Searching crystals that contain scandium for the desired effective hole mass

Among 15 crystals that contain scandium, the one with an effective hole mass of 0.340 mₑ, within 0.050 mₑ, was sought by calculating one candidate after another with SCAN in VASP. Each structure entered these calculations after a prior relaxation with r2SCAN.

The table below lists the minimum direct gap of each candidate, as known from earlier calculations.

```
candidate    structure  minimum direct gap (eV)
Sc2AlGaO6        P-6m2                     3.97
ScZn3InO6          R3m                     1.42
LaSc3S6           Imm2                     1.39
LaScB2Te6          R-3                     1.39
Sc3Al3In2N8         Cm                     2.29
ScHf2TaO8          I-4                     4.44
Y2Sc2InN5         C2/m                     1.60
Sc2Si2O7          C2/m                     5.12
YScN2           P4/nmm                     0.46
Sc4InN5           R-3m                     1.79
Sc3Al3Ga2N8         Cm                     2.03
Sc2GeTe2Se2      I-4m2                     0.61
Sc3InN4         P2_1/m                     1.30
YScAl4N6            Cm                     2.12
ScInO3            R-3c                     2.48
```

The choice of candidates was guided by a trend seen earlier for crystals that contain scandium: where the minimum direct gap is larger, the effective hole mass is mostly larger as well.

The first calculation, for LaSc3S6, gives an effective hole mass of 0.628 mₑ.

The value is too high, which points to a crystal with a smaller minimum direct gap, and YScN2, whose minimum direct gap is 0.46 eV, yields 0.371 mₑ.

This is the crystal that was sought, and the search ends here.